We want to find the biaxial strain in the (0001) plane at which the in-plane stress of ZnS (P6_3mc) reaches 2.3 GPa, within 0.2 GPa. To answer this, we run PET-OMat-S calculations in UPET 0.3.1. Keep in mind that runs are possible at -1.6, -0.8, +0.8 and +1.6 % and at no other settings.

We start with -1.6 % and obtain -2.4 GPa. The result is too low. Physics helps with the next choice here: more stretching needs more tensile stress. Following this, we move to -0.8 %, which gives -1.2 GPa. If we draw a straight line through the last two results, it meets the target near +1.53 %. We therefore run at +1.6 %, the closest available setting, and obtain 2.3 GPa. Since this falls within the tolerance, the search ends after three runs.